Target: formation energy of −1.294 eV/atom, tolerance 0.050 eV/atom. Candidates: 11 crystals of three elements. Method: TM. Program: VASP. Calculations are made one candidate at a time.

Table: mean nearest-neighbour distance of each candidate, taken from earlier calculations.

\begin{tabular}{lrr}
\hline
candidate & structure & mean nearest-neighbour distance (Å) \\
\hline
Ca4H7F & P-43m & 2.3354 \\
In3NiCu & P3m1 & 2.6169 \\
TiAl2Pt & P4/mmm & 2.6839 \\
CaSiAs2 & I-42d & 2.4899 \\
Hf2N2O & I4/mmm & 2.0186 \\
Mo6Si2Ge & P-62m & 2.5575 \\
GaBP2 & P3m1 & 2.0928 \\
SrPd2O6 & P-31m & 2.0274 \\
TiNbN2 & Pmm2 & 2.1772 \\
TaNb2N3 & R32 & 2.2231 \\
NbCo2Ag & Heusler & 2.5881 \\
\hline
\end{tabular}

For crystals of three elements, earlier results indicate that mean nearest-neighbour distance and formation energy mostly rise together: a larger mean nearest-neighbour distance goes with a higher formation energy. This relation is used to select candidates.

Candidate 1: TiNbN2. Calculated formation energy: −1.376 eV/atom. The value is too low. TaNb2N3, with its larger mean nearest-neighbour distance of 2.2231 Å, is calculated next and yields −1.280 eV/atom. The result agrees with the target of −1.294 eV/atom within the tolerance. This crystal is therefore the one sought, found after two runs.